## Pressure as a control on the band gap of LiLaTi2O6 (I-42m)

Which pressure gives LiLaTi2O6 (I-42m) a band gap of 2.547 eV, within 0.007 eV, is the question here, and calculations with r2SCAN in VASP settle it. Only the settings 0, 3, 6 and 9 GPa enter the calculations, so the answer must come from among them.

The first run, at 9 GPa, gives 2.691 eV. With the first run at the edge of the range and its value too high, every remaining candidate lies on one side. The search turns to 3 GPa and obtains 2.592 eV.

The two most recent runs define a straight line that meets the target at about 0.3 GPa. The run at 0 GPa, the nearest available setting, gives 2.542 eV. This meets the target of 2.547 eV within the tolerance, so no further runs are needed.